Which of 12 crystals that contain germanium has a shear modulus of 46 GPa, within 3 GPa? We calculate the shear modulus with PBE in the unnamed plane-wave code, one candidate at a time.

We start from the mean nearest-neighbour distance of each candidate, which earlier calculations provide. The values are collected below.

| candidate | structure | mean nearest-neighbour distance (Å) |
|---|---|---|
| Ge3Sn | P-4m2 | 2.5671 |
| Si9Ge | I-4m2 | 2.3752 |
| Mg2SiGeO6 | R3 | 1.8670 |
| Ta4Co7Ge6 | Im-3m | 2.4888 |
| Ge3Sn3N8 | P-6 | 1.9150 |
| SiGe4SnN8 | P1 | 1.8296 |
| GeSe | rock salt | 2.8320 |
| Ge3SnTe2Se2 | Pm | 2.7622 |
| Ge3Sn3N8 | R3 | 1.9115 |
| SrGe2PbO6 | P4/mmm | 2.0922 |
| Zn4Si3GeN8 | P1 | 1.8258 |
| SiGeO4 | P-42_1m | 1.8027 |

We pick candidates with one trend in mind. In earlier results for crystals that contain germanium, a larger mean nearest-neighbour distance mostly came with a lower shear modulus. First we calculate Mg2SiGeO6 and obtain 103 GPa. The result is above the target. We therefore pick a crystal with a larger mean nearest-neighbour distance, Ta4Co7Ge6 (2.4888 Å), and get 87 GPa. Since we are above the target, we move to a larger mean nearest-neighbour distance and try GeSe, with a mean nearest-neighbour distance of 2.8320 Å. This gives 44 GPa. That is close enough to the target of 46 GPa, so the search ends with this crystal after three runs.